We look for the share of Al replaced by In at which AlN (wurtzite) has a mean nearest-neighbour distance of 2.0249 Å (to within 0.0100 Å), using PBEsol in the unnamed plane-wave code. Runs can be performed at 0, 25, 50, 75 and 100 %, but not at any intermediate setting.

Starting at 100 %, we obtain 2.1562 Å. The first run used an end setting of the range and gave a value that is too high, so only settings on one side remain. We therefore continue with 75 %, which gives 2.0207 Å. This matches the target of 2.0249 Å within the tolerance, so the search ends.